Calculations with AM05 in SIESTA 5.4.2 were run on one candidate at a time to find which of 10 crystals of space group I-4 had an effective hole mass of 1.75 mₑ, within 0.05 mₑ.

For each candidate, band gap was available from earlier calculations and is shown here.

| candidate | band gap (eV) |
|---|---|
| NaAl2AgTe4 | 1.575 |
| KLaZrTiO6 | 2.605 |
| AlGaIn2N4 | 1.068 |
| Sc2AlGaN4 | 2.744 |
| LaScNb2O8 | 3.369 |
| LiAl2AgTe4 | 1.895 |
| Na2AlGaS4 | 3.170 |
| Y2AlGaN4 | 2.542 |
| CaIn2Te4 | 1.262 |
| AlGaAu2S4 | 0.538 |

Candidates were picked using a trend seen in earlier results for crystals of space group I-4, where those with a larger band gap mostly showed a larger effective hole mass.

The first calculation, for AlGaAu2S4, gave 0.30 mₑ.

Being too low, the value called for a crystal with a larger band gap. KLaZrTiO6, at 2.605 eV, was chosen and gave 1.24 mₑ.

To bring the value up toward the target, LaScNb2O8 was taken next for its larger band gap of 3.369 eV. The result was 1.72 mₑ.

Its result lay close enough to the target of 1.75 mₑ, so this was the crystal that was looked for.